### Which of the crystals that contain lanthanum meets a formation energy target

Target formation energy -3.5635 eV/atom, tolerance 0.0800 eV/atom, among 9 crystals that contain lanthanum. Calculations one candidate at a time, HSE06 in VASP. Earlier calculations give the following volume per atom for the candidates.

\begin{tabular}{lrr}
\hline
candidate & structure & volume per atom (Å³) \\
\hline
LaAlSe3 & R-3c & 23.7 \\
LaInAu2O4 & C2/m & 17.1 \\
LaAlO3 & cubic perovskite & 10.8 \\
La2MgGeO6 & R-3 & 11.7 \\
LaLuAl2O6 & P-3m1 & 12.4 \\
LiLaO2 & P6\_3/mmc & 17.7 \\
LaGaO3 & cubic perovskite & 11.6 \\
LaYAl2O6 & P4/mmm & 10.3 \\
La2O3 & P-3m1 & 16.3 \\
\hline
\end{tabular}

Among crystals that contain lanthanum, those with a larger volume per atom have mostly had a higher formation energy in earlier results. The choice follows this trend.

For LiLaO2, calculated first, the result is -2.8691 eV/atom.

A smaller volume per atom should lower the result. Candidate LaLuAl2O6 (12.4 Å³) gives -3.2884 eV/atom.

The result is too high. The next candidate is LaAlO3, with a smaller volume per atom of 10.8 Å³. It gives -3.4955 eV/atom.

This crystal meets the target within tolerance, found after three runs. End of search.